Target: a mean nearest-neighbour distance of 1.9810 Å for ScInN2 (P3m1), with a tolerance of 0.0070 Å. We vary the share of In replaced by Ga and calculate each case with r2SCAN+D3(BJ) in the unnamed plane-wave code. Any run has to use one of 0, 33.3, 66.7 and 100 %. Settings in between are not available.

We start at 66.7 % and get 2.0083 Å. This is above the target, and one run is not enough to know which way to move. At 33.3 % the result is 2.0402 Å. A linear estimate through the last two runs points to about 95 %. We run the nearest setting, 100 %, and obtain 1.9795 Å. That lands within the tolerance around the target 1.9810 Å, and we stop.